At what pressure does ZnTe (P6_422) reach an effective hole mass of 0.270 mₑ, to within 0.003 mₑ? I run GLLB-SC calculations in GPAW 26.7.0 to answer that. I relaxed the crystal structures beforehand with HSE06, a different method from the one behind these values. I can run the calculations at 0, 2, 4, 6 and 8 GPa and at no other settings.

The first run, at 8 GPa, gives 0.295 mₑ.
The first run was made at an extreme of the available settings, and the value obtained was too high. Only the settings on one side therefore remain, and 6 GPa is taken next. It gives 0.279 mₑ.
The linear estimate from the last two runs puts the target at about 4.9 GPa. At 4 GPa, the closest setting I can use, the value is 0.262 mₑ.
Although 0.270 mₑ falls between the results for the neighbouring settings 4 GPa and 6 GPa, neither of them comes within the tolerance, so the search ends without a match. Of the two, 4 GPa comes closest with 0.262 mₑ, and interpolating linearly between them puts the target near 4.9 GPa.